Which of 10 crystals that contain lanthanum has a Fermi velocity of 6.499 ×10⁵ m/s, within 0.100 ×10⁵ m/s? We calculate the Fermi velocity for one candidate at a time, using PBE in Quantum ESPRESSO 7.5. The crystal structures were relaxed with PBEsol before these calculations. We already know the mean atomic mass for all candidates. The table shows these values.

| candidate | structure | mean atomic mass (u) |
|---|---|---|
| SrLa | WC type | 113.27 |
| LaAu | Cmcm | 167.94 |
| LaGa2 | P6/mmm | 92.79 |
| LaTl3 | Cu3Au type | 188.01 |
| LaGe2 | I4/mmm | 94.72 |
| LaC2 | I4/mmm | 54.31 |
| LaSi2 | I4/mmm | 65.03 |
| LaCdCuPd | F-43m | 105.32 |
| LaHfN2 | P4/mmm | 86.35 |
| LaCdCuAu | F-43m | 127.96 |

Earlier results for crystals that contain lanthanum show a trend. Those with a higher mean atomic mass mostly have a lower Fermi velocity. I used this to choose the next candidate. First we calculate LaTl3. It gives 6.084 ×10⁵ m/s. That value is too low. We move to a lower mean atomic mass and take LaAu, whose mean atomic mass is 167.94 u. The result is 4.391 ×10⁵ m/s. For LaAu, the result went the wrong way. The rule of thumb does not hold here. The mean atomic mass alone does not decide the result. The search goes on. Since the result is too low, we look for a lower mean atomic mass. SrLa has 113.27 u. Its result is 2.314 ×10⁵ m/s. The result for SrLa moved away from the target. This goes against the rule of thumb. So mean atomic mass is not all that counts. We continue the search. Since the result is too low, we look for a lower mean atomic mass. LaSi2 has 65.03 u. Its result is 6.437 ×10⁵ m/s. This is within the tolerance of the target. So this is the crystal we were looking for.